Which pressure gives W2Te3Se (P3m1) the band gap we want?

For W2Te3Se (P3m1), which pressure gives a band gap of 0.54 eV, within 0.01 eV? I find out by running PBE calculations in FLEUR MaX-R8.1. All calculations start from structures relaxed with another method, PBE+D3(BJ). For this exercise, runs are possible at 0, 1.5, 3 and 4.5 GPa only.

At 0 GPa, the first result is 0.63 eV. My first run already used a setting at one end of the range, and its value came out too high. That leaves only settings on one side, so I try 3 GPa next. It gives 0.46 eV.

According to a linear estimate from the last two runs, about 1.6 GPa should hit the target. The nearest available choice is 1.5 GPa. It yields 0.54 eV. That is within the tolerance, which ends the search.

Here are all of these runs in one table, in the order I carried them out.

| pressure (GPa) | band gap (eV) |
|---|---|
| 0 | 0.63 |
| 3 | 0.46 |
| 1.5 | 0.54 |